### Finding the strain along [111] under uniaxial stress at which BP (zinc blende) reaches a target uniaxial stress

In this protocol the strain along [111] under uniaxial stress is varied until the uniaxial stress of BP (zinc blende), calculated with TPSS in VASP, matches −1.975 GPa within 0.400 GPa. Within the present set of calculations, the setting can take only the values -1, -0.5, +0.5 and +1 %, and values in between are not accessible.

At +1 %, the starting point of the search, the result is 3.961 GPa. As the current result is too high and more stretching needs more tensile stress, the search continues on the side this indicates, with +0.5 %. That run gives 2.005 GPa. The linear estimate from the last two runs places the target at roughly −0.52 %, so the next run is made at −0.5 %, the nearest setting available. It gives −2.048 GPa. This lies within the tolerance around the target of −1.975 GPa, so the search ends here after three runs.

All calculations made in the course of this search appear in the table below, in the order in which they were run.

| strain (%) | uniaxial stress (GPa) |
|---|---|
| 1 | 3.961 |
| 0.5 | 2.005 |
| −0.5 | −2.048 |